The aim is to find the biaxial strain in the (001) plane at which YNbSiGeS8 (I-4m2) has a volume per atom of 20.469 Å³, to within 0.060 Å³. Calculations use LDA in GPAW. The choice of setting is limited to -3, -2, -1 and 0 %.

The search begins at 0 %, which gives 20.939 Å³. So far the value is too high. We know that stretching a crystal usually gives it more volume. The search therefore moves to -1 % and obtains 20.634 Å³. A linear estimate from the last two runs puts the target near -1.5 %. We run at -2 %, the closest setting, and get 20.331 Å³. The search ends without a match. The target of 20.469 Å³ sits between the results for -2 % and -1 %. These settings are adjacent, and neither result is close enough. The best is -2 %, giving 20.331 Å³. Interpolating linearly gives an estimate of about -1.5 %.

All runs described above are listed here in order.

\begin{tabular}{lr}
\hline
strain (\%) & volume per atom (Å³) \\
\hline
0 & 20.939 \\
-1 & 20.634 \\
-2 & 20.331 \\
\hline
\end{tabular}